Using SevenNet with SevenNet-0, we calculate the longitudinal speed of sound of 14 crystals that contain germanium one at a time until one comes within 0.20 km/s of 8.53 km/s. For reference, the following table lists the volume per atom of each candidate, taken from earlier calculations.

\begin{tabular}{lrr}
\hline
candidate & structure & volume per atom (Å³) \\
\hline
CaGeO3 & cubic perovskite & 10.887 \\
ThRu2Ge2 & I4/mmm & 18.556 \\
TiNi8Si6Ge & R3 & 11.844 \\
ZrGe & rock salt & 20.878 \\
Ru2SiGe & P2\_1 & 14.071 \\
HfIn2GeO7 & Cm & 14.518 \\
ZnGe2O5 & P-1 & 11.088 \\
HfSiGe2O8 & Pmmm & 10.110 \\
Si2Ge3Sn & I-4m2 & 24.097 \\
Al4GeO8 & C2/m & 10.204 \\
Nb2GeO6 & P-3m1 & 11.098 \\
Ni2PdPtGe4 & Pm & 15.110 \\
Nb2GeC & R-3m & 14.678 \\
ThOs2Ge2 & I4/mmm & 18.664 \\
\hline
\end{tabular}

Among crystals that contain germanium, earlier results indicate that the volume per atom and the longitudinal speed of sound tend to move in opposite directions. This is used to guide the choice. Our first calculation, for ZrGe, yields 4.74 km/s. Too low, so a smaller volume per atom is called for. The next choice is Al4GeO8, at 10.204 Å³, and it yields 8.55 km/s. This is the crystal we were looking for, so the search stops here.